# Which biaxial strain in the (0001) plane gives VMoS4 (P-6m2) the mean nearest-neighbour distance we want

So for VMoS4 (P-6m2), we're looking for the biaxial strain in the (0001) plane where the mean nearest-neighbour distance comes out at 2.363 Å, within 0.001 Å. The runs are PBE+D3(BJ), done in the unnamed plane-wave code. We can't pick any setting we like. We can run at -2.4, -1.6, -0.8 and 0 %, and only there.

We start at 0 %. That gives 2.370 Å. Right now we are too high. Here is the physics: stretching a crystal usually moves its atoms apart. That points to -0.8 %. The result is 2.364 Å. This one is within the tolerance. So we are finished. It took two runs.